For Ba2TiNbO6 (P4/mmm) we are looking for the biaxial strain in the (110) plane that gives a volume per atom of 12.653 Å³, with a tolerance of 0.030 Å³. The calculations use LDA in SIESTA. The settings we can run are -2, -1, 0, +1 and +2 %, and those are the only ones available to us.

The first run is at +2 %, and it gives 13.168 Å³. The result is too high. It helps to recall that stretching a crystal usually gives it more volume. Following that, we try 0 %, which gives 12.825 Å³.

A straight line through the two most recent points crosses the target at about −1.0 %. Running at the nearest setting, −1 %, gives 12.655 Å³. This is close enough to 12.653 Å³, and we can stop after three runs.

Laid out in order, the runs look like this.

```
strain (%)	volume per atom (Å³)
2	13.168
0	12.825
-1	12.655
```